The aim is to find the share of In replaced by Au at which the gap between filled and empty levels of In2O3 (R-3c) reaches 0.600 eV, within 0.020 eV. This is determined by calculations with r2SCAN in the unnamed code. The set of admissible settings is restricted to 0, 3.57, 6.25 and 25 %.

The search begins at 3.57 %, where the result is 0.673 eV. The target has been exceeded. A second point is needed to determine the direction, so a run at 25 % follows, giving 0.531 eV.

On a linear estimate from the last two runs, the target lies near 14.6 %. The closest setting available is 6.25 %, and the result there is 0.639 eV. The workflow reports no setting within the tolerance. The target of 0.600 eV falls between the results for the adjacent settings 6.25 % and 25 %. The smaller deviation occurs at 6.25 %, which gives 0.639 eV, and a straight-line interpolation between the two results reaches the target at about 13.0 %.